I want to find which of 8 crystals of space group R-3 has a band gap of 1.172 eV, within 0.200 eV. I calculate the band gap for one candidate at a time with WC in FLEUR MaX-R8.1. Geometries: relaxed earlier with PBEsol, then kept fixed for these calculations.

Candidates with their mean atomic mass, known in advance:

| candidate | mean atomic mass (u) |
|---|---|
| YAlO3 | 32.8 |
| In2O3 | 55.5 |
| TiRuBi2O6 | 66.3 |
| Li8HfO6 | 22.0 |
| AgBiO3 | 73.0 |
| Li8ZrO6 | 16.2 |
| Li8TiO6 | 13.3 |
| NaSbO3 | 38.5 |

Earlier results for crystals of space group R-3 show that those with a higher mean atomic mass mostly have a smaller band gap. I use this to choose the next candidate. First run: AgBiO3, with a band gap of 0.000 eV. The result is below the target, so I picked In2O3, with a lower mean atomic mass of 55.5 u. Result: 1.168 eV. That matches 1.172 eV within tolerance, so I have my crystal.